A change in volume per atom of 2.6 %, to within 0.2 %, is sought among 12 point defects in crystals that contain nickel. Each candidate in turn is calculated with r2SCAN+rVV10 in VASP.

The following table lists the distance to the site's neighbours of the candidates, drawn from calculations carried out earlier.

| candidate | crystal structure | defect | mean distance to neighbours (Å) |
|---|---|---|---|
| NiIClO8 | R3 | N-doped, cell of 33 atoms | 1.493 |
| Zn4Ni3Cu | I4/mmm | 16.7% Ag, +1.6% biaxial strain in the (001) plane | 2.636 |
| Fe3Co2Ni7 | Pmm2 | 14.3% Pt | 2.566 |
| LaNi2P2 | I4/mmm | 25% S | 2.456 |
| CoNiRu | P3m1 | 25% Au | 2.627 |
| Zr2Ni | I4/mcm | 25% Pt | 2.780 |
| CoNi4Si10 | Immm | 10% In | 2.649 |
| Ni11Ge2Te4 | P4mm | 25% S | 2.189 |
| MgNi | CsCl type | Ag-doped, cell of 32 atoms | 2.685 |
| NiPtSi2 | Pmn2_1 | 25% In | 2.808 |
| NiPS3 | C2/m | 25% Mg | 2.571 |
| CoNi2PtSi4 | Pm | 25% Ga | 2.496 |

The choice is guided by earlier results for point defects in crystals that contain nickel: within that group, those with a larger distance to the site's neighbours mostly show a larger change in volume per atom.

The first candidate is Ni11Ge2Te4 with 25% S, with a change in volume per atom of −4.3 %. Too low, so the search moves to a larger distance to the site's neighbours. NiPtSi2 with 25% In, at 2.808 Å, yields 10.5 %. A linear estimate from the last two results places the target at a distance to the site's neighbours of about 2.478 Å. The nearest remaining candidate is CoNi2PtSi4 with 25% Ga, at 2.496 Å, which yields 2.6 %. This crystal matches the target within the tolerance and is the one sought.